**Mean nearest-neighbour distance of Ti4CrN5 (R-3m) as a function of biaxial strain in the (0001) plane**

The objective is a mean nearest-neighbour distance of 2.1154 Å for Ti4CrN5 (R-3m), to within 0.0007 Å, by adjusting the biaxial strain in the (0001) plane. Each run is a PBE calculation in Quantum ESPRESSO. Calculations are available only at the following settings: 0, +0.5, +1 and +1.5 %.

An initial run is made at +0.5 % and gives 2.1102 Å. With the result too low, the next setting is chosen on the side indicated by physics: stretching a crystal usually moves its atoms apart. The run at +1 % returns 2.1149 Å. The result is close enough to the target, and the search stops after two runs.